## Identifying a crystal with a specified bulk modulus among crystals of space group P-6m2 that contain silver

A search was undertaken among 14 crystals of space group P-6m2 that contain silver for a bulk modulus of 115.6 GPa, within 5.0 GPa. Candidates are treated individually, with PET-OMat-S in UPET.

The candidates and their formation energies, as known from earlier calculations, are summarised below.

| candidate | formation energy (eV/atom) |
|---|---|
| InAg9Sn2 | 0.045 |
| CuAgSn2 | 0.013 |
| Ag4Pt3Ir | 0.075 |
| NdFeAgSi3 | -0.220 |
| Ca2AgAuP2 | -0.819 |
| LaZnAg | -0.353 |
| Ag4PtIr3 | 0.272 |
| Co3Ag | 0.246 |
| Al2AgPdSn2 | -0.078 |
| TiAgPt2 | -0.431 |
| Co6AgIr | 0.157 |
| Ni2Cu3Ag3 | 0.273 |
| AgSn3 | 0.049 |
| In2AgAuPd2 | -0.264 |

The choice among the candidates draws on earlier results for crystals of space group P-6m2 that contain silver, in which those with a higher formation energy mostly also have a higher bulk modulus.

The first candidate is AgSn3, whose bulk modulus comes out as 51.3 GPa. Because the result is too low, a candidate with a higher formation energy followed, namely Ni2Cu3Ag3 with 0.273 eV/atom. The calculated value is 113.5 GPa. This crystal is therefore the one sought, and the search is concluded after two runs.